### Screening crystals that contain tantalum for a prescribed elastic constant C11

To identify which of 14 crystals that contain tantalum has an elastic constant C11 of 277.88 GPa within 20.00 GPa, we compute the elastic constant C11 of individual candidates sequentially with PET-OMat-S in UPET. Previously calculated values of the formation energy are available for all candidates and are reported in the table that follows.

```json
[
  {"candidate": "TaNbW", "structure": "P3m1", "formation energy (eV/atom)": 0.3056},
  {"candidate": "TaNiGe", "structure": "P6_3mc", "formation energy (eV/atom)": -0.3441},
  {"candidate": "TaAl10W", "structure": "P312", "formation energy (eV/atom)": -0.1630},
  {"candidate": "Ti3Ta3Al2", "structure": "R32", "formation energy (eV/atom)": -0.1787},
  {"candidate": "TaVC", "structure": "P3m1", "formation energy (eV/atom)": -0.5222},
  {"candidate": "ScTaMn4", "structure": "P-6m2", "formation energy (eV/atom)": -0.2198},
  {"candidate": "TaW2N3", "structure": "R32", "formation energy (eV/atom)": -0.5658},
  {"candidate": "TiTaSi", "structure": "P3_212", "formation energy (eV/atom)": -0.4081},
  {"candidate": "ZrTiTa2Co8", "structure": "P3m1", "formation energy (eV/atom)": -0.2634},
  {"candidate": "TiTaC", "structure": "R3m", "formation energy (eV/atom)": -0.6094},
  {"candidate": "TaCo4W", "structure": "F-43m", "formation energy (eV/atom)": -0.0969},
  {"candidate": "Ta3WN4", "structure": "P-6m2", "formation energy (eV/atom)": -0.9672},
  {"candidate": "TiTa2WC2N2", "structure": "P3m1", "formation energy (eV/atom)": -0.5894},
  {"candidate": "Sc3Ta3Cd2", "structure": "P-4m2", "formation energy (eV/atom)": 0.1504}
]
```

Earlier results for crystals that contain tantalum show that those with a higher formation energy mostly have a lower elastic constant C11. This tendency guides the choice of candidates.

The search starts with Sc3Ta3Cd2, which gives 123.55 GPa. This result is too low, so a crystal with a lower formation energy is chosen next: Ti3Ta3Al2, with a formation energy of −0.1787 eV/atom. It gives 197.97 GPa. A linear estimate from the two most recent results suggests a formation energy of approximately −0.5321 eV/atom. The nearest remaining candidate is TaVC, with −0.5222 eV/atom, which yields 406.12 GPa. The linear estimate based on the preceding two results gives a formation energy of roughly −0.3106 eV/atom. We therefore calculate TaNiGe (−0.3441 eV/atom), the closest remaining candidate, and obtain 294.83 GPa. Its result meets the target of 277.88 GPa, so this is the crystal that was looked for.